# Finding a target band gap within crystals of space group C2/m

Which of 12 crystals of space group C2/m has a band gap of 2.04 eV, within 0.07 eV? I calculate the band gap with LDA in GPAW 26.7.0, one candidate at a time. The crystal structures had been relaxed with HSE06+D3 before these calculations.

Below, the candidates are listed with their known mean atomic mass.

| candidate | mean atomic mass (u) |
|---|---|
| AsCl5 | 42 |
| Al2Se5 | 64 |
| BiS2 | 91 |
| ZrTiS4 | 45 |
| RuC3Br2O3 | 38 |
| CuAgC4N6 | 25 |
| SbS2 | 62 |
| Bi2TeSeS | 131 |
| Bi6Te3Se4S2 | 134 |
| Al2Te5 | 99 |
| SbSe2 | 93 |
| Ga2Te5 | 111 |

Among crystals of space group C2/m, those with a higher mean atomic mass have mostly shown a smaller band gap in earlier results. I relied on this when selecting candidates.

Starting with SbSe2, I obtain a band gap of 0.58 eV. To bring the value up, I pick CuAgC4N6, with a lower mean atomic mass (25 u), and get 2.58 eV. The last two results, joined by a straight line, suggest a mean atomic mass of about 43 u. I take AsCl5 (42 u) as the nearest candidate left and get 0.71 eV. From a straight line through the last two points, the target should lie at a mean atomic mass of about 30 u. Among the remaining crystals, RuC3Br2O3 at 38 u is closest. It gives 2.08 eV. This is the crystal I was looking for.